The biaxial strain in the (10-10) plane at which the volume per atom of GaB4N5 (R3m) reaches 7.032 Å³, within 0.020 Å³, was determined from PET-OMat-S calculations performed with UPET 0.3.1. The available settings are restricted to -1, 0, +1 and +2 %.

At 0 %, a value of 6.989 Å³ was obtained. The value obtained so far was too low. Since stretching a crystal usually gives it more volume, the search moved to +2 %, which gave 7.218 Å³. The target lies between the results at 0 % and +2 %, so +1 % was chosen next. It gave 7.102 Å³. No setting was found that meets the tolerance. The results for 0 % and +1 %, two neighbouring settings, lie on either side of 7.032 Å³. With 6.989 Å³, 0 % comes closest. Interpolating linearly between the two results gives an estimate of about +0.4 %.